The aim is to determine the pressure at which the lattice parameter b of Mg5ZnO6 (Cmmm) reaches 12.434 Å to within 0.010 Å. The question is addressed through calculations with PBEsol+D3(BJ) in SIESTA. Runs were possible at 0, 4, 8 and 12 GPa only, and the discussion below is confined to these settings.

The first calculation, at 0 GPa, gives 12.619 Å. At 4 GPa, the calculation gives 12.521 Å. This setting was selected because the preceding value was too high and because pressure usually shortens the lattice parameters. From the last two runs, a linear estimate gives about 7.6 GPa. Of the available settings, 8 GPa lies closest, and it yields 12.431 Å. This is sufficiently close to the target value of 12.434 Å, and the search ends here.